# Matching a wanted effective hole mass among crystals of three elements

We have 8 crystals of three elements and want one with an effective hole mass of 0.6 mₑ, allowing 0.1 mₑ. Calculations with LDA in SIESTA are made for one candidate at a time. The atomic positions and cell shapes come from an earlier relaxation with r2SCAN.

The minimum direct gap of each candidate is known from earlier calculations and is listed below.

| candidate | minimum direct gap (eV) |
|---|---|
| Mg2Zn3O5 (Imm2) | 1.590 |
| Ag3PS4 (Pmn2_1) | 1.125 |
| Ba2Bi2O5 (P2_1/c) | 1.958 |
| Cd2SeS (P3m1) | 0.550 |
| LiNbO3 (R3c) | 3.517 |
| Mg2SeS (Cm) | 2.791 |
| ZrSiC2 (P6_3mc) | 0.666 |
| YIn4N5 (I4/m) | 0.731 |

Earlier results for crystals of three elements show that those with a larger minimum direct gap mostly have a larger effective hole mass. We use this to guide the choice.

1. Our first candidate, Mg2Zn3O5, has an effective hole mass of 1.2 mₑ.
2. The result is above the target. We therefore try Cd2SeS, with a smaller minimum direct gap of 0.550 eV, and obtain 0.2 mₑ.
3. A linear estimate from the last two results points to a minimum direct gap of about 0.966 eV. Of those left, Ag3PS4 is nearest at 1.125 eV. It gives 0.9 mₑ.
4. A straight line through the last two results puts the target at a minimum direct gap of about 0.879 eV. Among the crystals left, YIn4N5 comes nearest, with 0.731 eV, and it gives 0.6 mₑ.

This crystal meets the requirement, which completes the search.